A band gap of 2.85 eV, within 0.01 eV, was sought for LaVO4 (I4_1/amd) by varying the biaxial strain in the (100) plane. All runs were performed with LDA in CP2K. Only the values 0, +1, +2 and +3 % can be sampled in the calculations.

The calculation at 0 %, the first of the series, gave 2.96 eV.

With the first run placed at the end of the range and its value found to be too high, the settings on one side were excluded. The calculation at +1 % followed and gave 2.90 eV.

By a linear estimate, the target is reached at about +1.8 %. The run at the nearest setting, +2 %, yielded 2.85 eV.

With this, the target was reached to within the tolerance after three runs in total.